This search goes through 12 crystals that contain hafnium to find one with a band gap of 3.70 eV, within 0.20 eV. The band gap is calculated for one candidate at a time, using r2SCAN in VASP 6.6.1. The structures used here come from an earlier relaxation with PBE.

For each candidate the mean atomic mass is already available:

```
candidate	mean atomic mass (u)
Hf2InS3 (P-3m1)	95
ZrHf2TiO8 (Pmm2)	52
Hf2Cu (I4/mmm)	140
ZrHf3O8 (I-42m)	63
Hf5SiN8 (R-3m)	74
HfTiZn2O6 (C2/m)	45
HfAu4S4 (I-42m)	122
HfSi4PbN8 (P1)	44
HfTiCN (P4/mmm)	63
Hf2Ti3B2C3 (Cm)	56
CaSc2HfO6 (R32)	40
ZrHf2SiS8 (Cm)	61
```

Earlier results for crystals that contain hafnium show that those with a higher mean atomic mass mostly have a smaller band gap. We use that to pick the next candidate. We start with HfAu4S4, which gives 0.00 eV. That is too low, so we pick a crystal with a lower mean atomic mass next: ZrHf2TiO8, whose mean atomic mass is 52 u. It gives 3.78 eV. This crystal meets the target of 3.70 eV within the tolerance, and the search ends.